Here we search 8 crystals of space group Pm-3m that contain sulfur for one with a linear thermal expansion coefficient at 300 K of 16.17 ×10⁻⁶/K, accepting a deviation of 0.50 ×10⁻⁶/K. The calculations, made one candidate at a time, use PBEsol in VASP. The table below lists the formation energy of each candidate, as known from earlier calculations.

| candidate | formation energy (eV/atom) |
|---|---|
| Ca4TeS3 | -1.97 |
| La3YS4 | -2.19 |
| Sr3CaS4 | -2.17 |
| Ba4TeS3 | -1.98 |
| Na8SeS3 | -1.06 |
| Y4Se3S | -1.91 |
| K8SeS3 | -1.08 |
| La3PbS4 | -1.78 |

It helps to know a trend seen in earlier results for crystals of space group Pm-3m that contain sulfur: a higher formation energy usually comes with a larger linear thermal expansion coefficient at 300 K. We rely on this trend when picking candidates.

We begin with Sr3CaS4. Its linear thermal expansion coefficient at 300 K comes out as 13.91 ×10⁻⁶/K.

We are below the target, so we look for a higher formation energy. The choice falls on Ca4TeS3, with -1.97 eV/atom, which gives 16.26 ×10⁻⁶/K.

This crystal therefore meets the target of 16.17 ×10⁻⁶/K, and the search is complete. It took two runs.